**How the mean nearest-neighbour distance of PdPtSe2S2 (single layer) depends on biaxial strain in its plane: status of the search**

The aim of this search is the biaxial strain in its plane that brings the mean nearest-neighbour distance of PdPtSe2S2 (single layer) to 2.308 Å within 0.001 Å. All runs use PBE in VASP. For this question I am limited to the settings -0.8, 0, +0.8 and +1.6 %, and I cannot place runs between them.

My first calculation was at +1.6 %. The result is 2.315 Å.

The value so far was too high. Since stretching a crystal usually moves its atoms apart, I moved to +0.8 %, on the side this points to, and obtained 2.308 Å. That is close enough to the target of 2.308 Å, and the search ends here.